Target: a volume per atom of 29.893 Å³ (within 0.020 Å³) for GaInTeSe (Fmmm). The strain along [100] under uniaxial stress is varied and each setting is calculated with SevenNet-0 in SevenNet. Calculations are available only at 0, +1.2, +2.4 and +3.6 %.

A first calculation at 0 % yields 29.523 Å³. The value so far is too low. Since stretching a crystal usually gives it more volume, the next run uses +2.4 %, which gives 29.777 Å³.

A straight line through the last two runs reaches the target at about +3.5 %. The nearest available setting, +3.6 %, gives 29.896 Å³. With this run the target of 29.893 Å³ is reached within the tolerance, after three runs in all.